## Picking a candidate from crystals that contain gallium with a given band gap

The question is which of 10 crystals that contain gallium has a band gap of 4.30 eV, within 0.06 eV. The band gap is calculated with LDA in CP2K 2026.2, one candidate at a time. For each candidate the mean atomic mass is already available:

| candidate | structure | mean atomic mass (u) |
|---|---|---|
| GaSe | rock salt | 74.3 |
| Ga2B2SbN3 | Pmm2 | 40.6 |
| GaAlAs2 | Pmc2_1 | 61.6 |
| GaInTl2Se4 | I-42m | 113.6 |
| AlGa3Sb4 | P3m1 | 90.4 |
| Al5GaP4N2 | Cm | 29.7 |
| GaInSbAs | Pmm2 | 95.3 |
| Sc2GaInN4 | Pmm2 | 41.3 |
| Al2GaSb2P | P3m1 | 66.4 |
| GaF3 | ReO3 type | 31.7 |

What helps in picking candidates is that, for crystals that contain gallium, earlier results mostly pair a higher mean atomic mass with a smaller band gap.

For GaSe, the first one tried, the band gap is 0.00 eV. That is too low, so the next candidate should have a lower mean atomic mass: GaF3, with 31.7 u. It gives 4.31 eV. So this crystal is the one, found after two runs.